# GaAgO2 (R-3m): share of Ga replaced by La needed for a chosen lattice parameter a

This search looks for the share of Ga replaced by La that brings the lattice parameter a of GaAgO2 (R-3m) to 3.521 Å, within 0.040 Å, using HSE06 in the unnamed plane-wave code. Runs are possible only at 0, 33.3, 66.7 and 100 %.

Starting at 100 %: 3.813 Å. Result too high at the extreme setting used first. Only one side is left to try, starting with 33.3 %: 3.223 Å.

By a straight line through the last two points, the target lies at about 67 %. The run at 66.7 %, the closest setting available, gives 3.529 Å. The search ends with this run, as the result lies within the tolerance.